# Finding the share of Se replaced by S that gives Se (P3_221) the wanted mean nearest-neighbour distance

I looked for the share of Se replaced by S that brings the mean nearest-neighbour distance of Se (P3_221) to 2.453 Å, within 0.020 Å, using PBE+D3(BJ) in VASP. Keep in mind that runs are only possible at 0, 33.3, 66.7, 83.3 and 100 %, so the answer has to be one of those settings.

The first run, at 83.3 %, gives 2.105 Å. That falls short of the target. To find the direction, the second run is at 100 %, giving 2.077 Å. Wrong direction. Going to the other side, at 66.7 %, gives 2.134 Å. Right direction, not enough distance. Going further to 0 % gives 2.445 Å. That's within the tolerance, so the search is done.